Which of these 12 crystals of space group P4mm that contain platinum has a transverse speed of sound of 2.832 km/s, within 0.040 km/s? We calculate the transverse speed of sound one candidate at a time, using MACE-MPA-0 in MACE 0.3.16. Earlier calculations give the volume per atom of each candidate:

```
candidate    volume per atom (Å³)
Al2CoPt3                   14.042
Pt2SiGe                    15.299
NiPtRu2                    13.702
FeNi2Pt                    12.609
Fe2CoPt                    12.903
Fe3CoNiPt                  12.518
Ti3Ta2CuPt4                15.644
CoNi2Pt                    12.339
Co3NiPtRu5                 12.917
MnFeNiPt                   13.490
Ni2PdPt                    13.371
MnNi9PtRu                  11.831
```

For crystals of space group P4mm that contain platinum, earlier results show a trend: those with a larger volume per atom mostly have a lower transverse speed of sound. The search uses this.

We start with Ni2PdPt. Result: 2.454 km/s. Too low. Next is a crystal with a smaller volume per atom: CoNi2Pt, at 12.339 Å³. It gives 2.818 km/s. The target was 2.832 km/s. This crystal meets it, so the search stops.